At which biaxial strain in the (0001) plane does Al2Ge2Te5 (P-3m1) attain a volume per atom of 27.90 Å³, to within 0.07 Å³? This was determined from rev-vdW-DF2 calculations performed with Quantum ESPRESSO. Calculations are available only at the following settings: -2.4, -1.2, 0, +1.2 and +2.4 %.

At +1.2 %, the calculation gives 27.70 Å³.

It is known that stretching a crystal usually gives it more volume. As the value so far was too low, the search moved to +2.4 %, where the result was 28.06 Å³.

Between the neighbouring settings +1.2 % and +2.4 %, the computed values enclose the target of 27.90 Å³, yet both lie outside the tolerance. The best available result is therefore that of +2.4 %, 28.06 Å³. On linear interpolation, the target would be reached at approximately +1.9 %.